This search looked for the share of In replaced by Y that brought the longitudinal speed of sound of AlGa3In4N8 (Pm) to 6.23 km/s, within 0.02 km/s, using PET-MAD-S 1.6+D3(BJ) calculations in UPET 0.3.1. Only 25, 50, 75 and 100 % were available as settings for the runs.

The first calculation was done at 100 % and gave 5.71 km/s.
The value from the first run, made at the edge of the available settings, was too low. This left settings on one side only. 50 % came next and gave 6.23 km/s.
Since this lay within the tolerance, the search was complete.